## Finding the biaxial strain in the (001) plane that gives Sr3HfTiO7 (I4mm) a chosen strain normal to the plane

The aim here is to find the biaxial strain in the (001) plane at which the strain normal to the plane of Sr3HfTiO7 (I4mm) reaches −1.32 %, to within 0.10 %. This was done with calculations using SevenNet-l3i5+D3(BJ) in SevenNet. Because the available runs cover just -2.4, -1.2, +1.2 and +2.4 %, the question can only be answered to the resolution of these settings.

A first run was made at −2.4 %, and the result is 1.47 %.

It is known that a crystal that is stretched in a plane usually gets thinner across it. As the result up to this point was too high, this pointed towards +1.2 %, which gave −0.70 %.

A linear estimate from the last two runs puts the target at roughly +2.2 %, so the next run was at +2.4 %, the closest setting available. It gives −1.37 %.

The result is within the tolerance of the target, so the search finished after three runs.